The search covers 10 crystals that contain sulfur and looks for a minimum direct gap of 0.33 eV, allowing 0.08 eV. Candidates are calculated singly with rVV10, using VASP 6.6.1.

The following table lists the known mean atomic mass of each candidate.

| candidate | structure | mean atomic mass (u) |
|---|---|---|
| InGeSb3S7 | P3m1 | 64.76 |
| WMoS4 | P-3m1 | 68.01 |
| H9C12S2NO | P2_1/c | 9.89 |
| GaGeSnSbS5 | P3m1 | 60.35 |
| H4CSN2 | Pmc2_1 | 9.51 |
| SnSeS | P2_1/m | 76.58 |
| InS | R-3m | 73.44 |
| ZrSeS | P3m1 | 67.42 |
| SiSeS | P3m1 | 46.37 |
| Mo4Te3Se4S | Pm | 92.88 |

For crystals that contain sulfur, a higher mean atomic mass has mostly been found together with a smaller minimum direct gap in earlier results. The search uses this to decide which candidate to calculate next.

Beginning with H9C12S2NO, the workflow obtains a minimum direct gap of 2.49 eV. Since the result lies above the target, a crystal with a higher mean atomic mass is taken next: InS, at 73.44 u, which gives 0.34 eV. This crystal satisfies the target within the tolerance, which ends the search after two runs.